Goal: a mean nearest-neighbour distance of 2.6093 Å, within 0.0300 Å, among 12 crystals of four elements. The mean nearest-neighbour distance comes from PBEsol calculations in Quantum ESPRESSO, one candidate at a time. Each candidate's mean atomic mass is already available and appears in the table below.

| candidate | structure | mean atomic mass (u) |
|---|---|---|
| NiPd2RuSi4 | Pm | 61 |
| V3W2MoSi3 | I4mm | 78 |
| Cd3Hg3Se2S4 | Cm | 102 |
| Al2InB3N6 | P3m1 | 24 |
| ZrHfSi4N6 | P3m1 | 39 |
| ZrHf4C4N | Imm2 | 87 |
| TiNbWSi6 | P2 | 55 |
| YScAl2N4 | R3m | 30 |
| GaTlSeS | R3m | 96 |
| Zr2Hf2TiN5 | Immm | 66 |
| NaTiIN | R3m | 53 |
| LaCuPS | P4/nmm | 66 |

Earlier results for crystals of four elements show that those with a higher mean atomic mass mostly have a larger mean nearest-neighbour distance. This guides the choice of the next candidate.

The first candidate is TiNbWSi6, and its mean nearest-neighbour distance comes out as 2.5281 Å.

The result is below the target. I turn to a crystal with a higher mean atomic mass, NiPd2RuSi4 (61 u), which gives 2.3695 Å.

NiPd2RuSi4 does not follow the rule of thumb: its result moved away from the target. So mean atomic mass is not the whole story. The search goes on. Since the value is too low, a higher mean atomic mass is needed. V3W2MoSi3 has 78 u and gives 2.5945 Å.

That matches the target of 2.6093 Å, and the search stops after three runs.